At which biaxial strain in the (0001) plane does the mean nearest-neighbour distance of TiNbC (P3m1) reach 2.143 Å, to within 0.001 Å? We answer this with PBE calculations in VASP. We can run the calculations at -1.5, -1, -0.5 and 0 %, and at no other settings.

At 0 %, the first result is 2.153 Å.

The current result is too high. We know that stretching a crystal usually moves its atoms apart, so we move to −1 %, and the value there is 2.143 Å.

That is close enough to the target of 2.143 Å, and the search stops.